**Finding the biaxial strain in the (100) plane that gives Bi2Sb4Te7Se2 (Cm) the wanted mean nearest-neighbour distance**

At which biaxial strain in the (100) plane does the mean nearest-neighbour distance of Bi2Sb4Te7Se2 (Cm) reach 2.9726 Å, within 0.0004 Å? To answer this, we ran PBE+D3(BJ) calculations in the unnamed plane-wave code. The available runs cover -3, -1.5, 0, +1.5 and +3 %, and nothing in between or beyond.

A first calculation at +3 % comes out at 2.9739 Å. The value so far is too high. Since stretching a crystal usually moves its atoms apart, the next setting to try is +1.5 %, which gives 2.9729 Å. This is close enough to the target of 2.9726 Å, and the search ends after two runs.